**A hunt through crystals that contain thallium for a given volume per atom**

Among 10 crystals that contain thallium, we seek one whose volume per atom is 14.47 Å³, within 0.70 Å³. Calculations with r2SCAN in VASP check the candidates one at a time. For each candidate, the table shows its known mean atomic mass.

```
candidate      structure  mean atomic mass (u)
GaIn3Tl4C6            Pm                 93.13
TlCu4S3           P4/mmm                 69.34
La3Tl         Cu3Au type                155.28
Ba2LaTlCu2O7        Pmm2                 65.93
TlSbS2              R-3m                 97.56
TlAg3Se2            C2/m                114.32
NaTl2RhF6          Fm-3m                 64.86
TlBi2             P6/mmm                207.45
TlAgSe              Pnma                130.41
TlCoF3            P4/mmm                 64.06
```

The choice follows a trend seen in earlier results for crystals that contain thallium. In these crystals, the volume per atom mostly rises with the mean atomic mass. A higher mean atomic mass usually means a larger volume per atom. The search begins with GaIn3Tl4C6. The calculation gives 17.78 Å³. Too high. TlCu4S3 has a lower mean atomic mass, namely 69.34 u, so it comes next. It gives 17.47 Å³. That is too high. So the next crystal should have a lower mean atomic mass. We pick NaTl2RhF6, with 64.86 u. It gives 15.19 Å³. To bring the value down, we need a lower mean atomic mass. TlCoF3 has 64.06 u and gives 13.86 Å³. This crystal is the one that was sought, and the search stops.